At which biaxial strain in the (001) plane does the density of Sn3Pb5Se8 (P2/m) reach 7.204 g/cm³, within 0.020 g/cm³? I answer this with PET-OMat-S calculations in UPET. Runs are possible at -2, -1, 0, +1 and +2 %, and at no settings outside this list.

My first run is at +2 % and gives 7.022 g/cm³. So far the result has been too low. Stretching a crystal usually lowers its density, which is why I chose 0 % for the next run. The result was 7.191 g/cm³. The search is complete after two runs, as the result falls within the tolerance.